## Finding the strain along [1-100] under uniaxial stress at which SiC (R3m) reaches a target volume per atom

For SiC (R3m), we look for the strain along [1-100] under uniaxial stress that gives a volume per atom of 10.23 Å³ within 0.02 Å³. Each run is a calculation with r2SCAN in the unnamed plane-wave code. Each run must use one of the following settings: -3, -1.5, 0, +1.5 and +3 %.

We begin at 0 % and obtain 10.33 Å³. The value obtained so far is too high. Since stretching a crystal usually gives it more volume, the next run uses -3 %, which gives 10.11 Å³.

A linear estimate from the last two runs places the target near -1.4 %. We therefore run at -1.5 %, the closest setting available, and obtain 10.22 Å³. The result falls within the tolerance, and the search stops after three runs.